We determine the pressure at which the minimum direct gap of HfSiO4 (I4_1md) reaches 5.426 eV within 0.007 eV, using HSE06@PBE calculations in GPAW. Structural relaxation was performed with r2SCAN before the property calculations. Calculations are available only at the following settings: 0, 5, 10, 15 and 20 GPa.

The search starts at 15 GPa, giving 5.407 eV. Since the value is too low and its dependence on the setting is unknown, a second point at 10 GPa is calculated: 5.386 eV. Taking the last two results as linear gives about 19.5 GPa for the target. The nearest available setting is 20 GPa, with 5.429 eV. This agrees with the target within the tolerance. The search ends after three runs.